The aim is to find the strain along [110] under uniaxial stress for which TiRu (CsCl type) has a volume per atom of 14.768 Å³, with a tolerance of 0.010 Å³. Each run is a calculation with PW91 in SIESTA. Calculations are available only at the following settings: -2.4, -1.2, 0, +1.2 and +2.4 %.

We start at +2.4 %, which gives 14.846 Å³. The value so far is too high. Since stretching a crystal usually gives it more volume, the next run moves to 0 %, which gives 14.708 Å³. A linear estimate from the last two runs puts the target near +1.0 %. We use the closest available setting, +1.2 %, and get 14.771 Å³. This is within the tolerance, so the search stops here.